Which of 15 crystals of space group Pm has a density of 3.753 g/cm³, within 0.300 g/cm³? We calculate the density for one candidate at a time with PET-OMat-S in UPET 0.3.1. Each candidate's mean atomic mass is known in advance, as the following table shows.

| candidate | mean atomic mass (u) |
|---|---|
| Zr3Hf3C2N2 | 86.1 |
| Si5GeSn2 | 56.3 |
| Al2AsN | 35.7 |
| Ni2Pt6Si3Ge | 120.4 |
| Al3Ga2InTe4S4 | 69.6 |
| Na2AsH2Cl | 26.4 |
| Hf2SiSnO8 | 52.6 |
| AlGaIn4P6 | 61.8 |
| AlGa4In3N8 | 47.6 |
| Ta3MoSi4 | 93.9 |
| Ga3AlAs4 | 67.0 |
| ZrHfCN | 73.9 |
| Ge3SnTe2SeS | 87.9 |
| Sc3GaIn2N6 | 43.2 |
| Si4GeSn2C | 54.3 |

Among crystals of space group Pm, earlier results indicate that the mean atomic mass and the density tend to rise together. This is used to guide the choice.

Our first calculation, for Ge3SnTe2SeS, yields 5.386 g/cm³. The last result is too high, which points to a crystal with a lower mean atomic mass. For ZrHfCN, with 73.9 u, we get 9.930 g/cm³. Contrary to expectation, ZrHfCN takes us further from the target. The mean atomic mass is evidently not the whole story, and the search continues. With the result above the target, we try Na2AsH2Cl, whose mean atomic mass of 26.4 u is lower. Its result is 2.147 g/cm³. The last two results, joined by a straight line, suggest a mean atomic mass of about 36.2 u. The closest remaining match is Al2AsN, with 35.7 u, giving 3.663 g/cm³. That settles it: this is the crystal the search set out to find.